Search among films with (001) faces that contain chlorine for a target ionisation energy

Objective: an ionisation energy of 5.65 eV ± 0.10 eV among 12 films with (001) faces that contain chlorine. Method: HSE06@PBE in GPAW, one candidate per run. All structures were first relaxed with PBEsol and then used as input. Starting point: band gap per candidate, from earlier calculations.

```
candidate        crystal structure                     film  band gap (eV)
Na5Br2Cl3(001)                C2/m                   12.8 Å           5.68
AgCl(001)                rock salt                   10.9 Å           2.55
Cs2AgAuCl4(001)                  –  11 Å, Au at the surface           2.76
NaClO3(001)                 P2_1/m                    6.2 Å           6.89
K2Na3Cl5(001)                    –   14 Å, K at the surface           5.86
Na3Li2Cl5(001)                   –  14 Å, Li at the surface           6.26
NaClO4(001)                   Cmcm                   14.2 Å           7.57
KClO4(001)                    Pnma                    7.3 Å           7.65
CdBiS2Cl(001)                 Pnma                   18.8 Å           1.86
CsCl(001)                rock salt                    6.9 Å           5.88
BaCl2(001)                    Pnma                   18.7 Å           6.40
Sr2Ca3Cl10(001)                  –  10 Å, Sr at the surface           5.97
```

Guiding rule, from earlier results for films with (001) faces that contain chlorine: the band gap and the ionisation energy mostly rise together, so a larger band gap points to a higher ionisation energy.

The first candidate is Na5Br2Cl3(001). Its ionisation energy comes out as 7.46 eV. Too high. Moving to a smaller band gap, AgCl(001) (2.55 eV) is calculated and yields 6.55 eV. Above target. The next candidate, CdBiS2Cl(001), has a smaller band gap of 1.86 eV and returns 5.61 eV. This is the crystal that was looked for, and the search ends.